This search covers 11 crystals that contain magnesium. The target is a formation energy of −1.3948 eV/atom, within 0.0300 eV/atom. PBE calculations in VASP are run for one candidate at a time. For every candidate, the mean atomic mass is known in advance. It is listed below.

| candidate | structure | mean atomic mass (u) |
|---|---|---|
| MgCd3O4 | P-43m | 53 |
| MgZn2O3 | R3 | 34 |
| Mg3SeS2 | P3m1 | 36 |
| Mg3Zn4O7 | R3m | 32 |
| Na3YMgSe4 | P-43m | 55 |
| Mg7Te2Se2S3 | Imm2 | 49 |
| MgZn2CdSe2S2 | Cmm2 | 61 |
| Ba3MgZn2B3O9F3 | R3 | 38 |
| MgGa2N2F2 | F-43m | 33 |
| MgZn2O3 | Cc | 34 |
| Mg6Se5S | P3m1 | 48 |

For crystals that contain magnesium, earlier results link the mean atomic mass and the formation energy. Where the mean atomic mass is higher, the formation energy is mostly higher. This guides the selection. The first candidate is MgZn2O3 (Cc). Its formation energy comes out as −1.8401 eV/atom. Too low, so we move to a higher mean atomic mass. The candidate is Ba3MgZn2B3O9F3, at 38 u. The calculation yields −2.7072 eV/atom. Contrary to expectation, Ba3MgZn2B3O9F3 moved the result away from the target. The mean atomic mass is only a rough guide. Being too low, the last result points to a higher mean atomic mass. Na3YMgSe4, with 55 u, is calculated next and gives −1.1261 eV/atom. A straight line through the last two results puts the target at a mean atomic mass of about 52 u. Of the crystals left, MgCd3O4 comes nearest with 53 u, and it gives −1.4033 eV/atom. This crystal meets the requirement. The search ends after four runs.